Density of states near the Fermi level of KCdI3 (cubic perovskite) as a function of pressure

We want the pressure at which KCdI3 (cubic perovskite) has a density of states near the Fermi level of 0.182 states/eV per atom, give or take 0.009 states/eV per atom. I used PBEsol in VASP to find it. I can only run it at 0, 2, 4, 6 and 8 GPa.

The first run, at 0 GPa, gives 0.331 states/eV per atom. My first run sat at the very end of the available settings. Its value came out too high. So the search can only move in one direction. I ran 2 GPa next. The result is 0.281 states/eV per atom.

A straight line through the last two runs reaches the target at about 6.0 GPa. The nearest available setting is 6 GPa, which gives 0.186 states/eV per atom. That is within the tolerance, so the search stops here.